This search runs through 9 crystals of space group R3m one by one. It stops at an effective electron mass of 0.49 mₑ, within 0.02 mₑ. All calculations use PBE+D3(BJ) in the unnamed plane-wave code.

Earlier calculations supply the minimum direct gap for each candidate. The table below gives them.

```
candidate   minimum direct gap (eV)
MoSe2                         1.539
BiSb3Te3S3                    0.358
GaInSe2                       0.341
GaInSeS                       0.730
MoTeS                         1.268
ZnPbTeSe                      1.175
ScSbTe2S                      1.085
LuTlAsCl                      2.324
BiSbTe2S                      0.527
```

The choice is guided by earlier results for crystals of space group R3m. There, a larger minimum direct gap usually means a larger effective electron mass.

Candidate one is MoSe2. Result: 0.56 mₑ.

Too high. ZnPbTeSe, with a smaller minimum direct gap of 1.175 eV, comes next. It yields 0.34 mₑ.

By a linear estimate, the target lies near a minimum direct gap of 1.423 eV. The next candidate is MoTeS (1.268 eV), the closest left. It gives 0.49 mₑ.

MoTeS meets the target with 0.49 mₑ. The search took three runs.